# Pressure needed to reach a target mean nearest-neighbour distance in Ta2Mo2O11 (R-3m)

Using r2SCAN+D3(BJ)-ATM in the unnamed code, we determine at which pressure the mean nearest-neighbour distance of Ta2Mo2O11 (R-3m) comes to 1.7960 Å, within 0.0006 Å. For this question, results exist at 0, 2, 4 and 8 GPa only.

Run one is made at 0 GPa. It gives 1.8028 Å. The value so far is too high. Since pressure usually brings the atoms closer together, the next setting to try is 4 GPa, which gives 1.7960 Å. This is within the tolerance, so the search ends here.